Which biaxial strain in the (100) plane brings the density of TaW (Cmme) to 18.276 g/cm³, give or take 0.020 g/cm³? The answer comes from PBEsol calculations in GPAW. The data set covers -1, -0.5, 0, +0.5 and +1 % and no intermediate settings.

Starting at +1 % gives a value of 18.091 g/cm³. It is known that stretching a crystal usually lowers its density. With the current value too low, the next setting is +0.5 %, and it gives 18.185 g/cm³. By a linear estimate from the last two runs, the target lies at about +0.02 %. Running at 0 %, the nearest available setting, gives 18.274 g/cm³. Since this lies within the tolerance of the target, no further runs are needed.